## Share of Cd replaced by Zn as a control on the volume per atom of CdS (zinc blende)

We ask at which share of Cd replaced by Zn the volume per atom of CdS (zinc blende) reaches 19.391 Å³, within 0.300 Å³, and answer with PBEsol calculations in VASP 6.6.1. Runs are available at 0, 25, 50, 75 and 100 % and at no other setting.

At 50 %, the first calculation yields 21.868 Å³. The value lies above the target. With only one run, the direction is unclear, so a second run at 100 % follows and gives 19.228 Å³. That meets the target of 19.391 Å³ within the tolerance, and the search stops after two runs.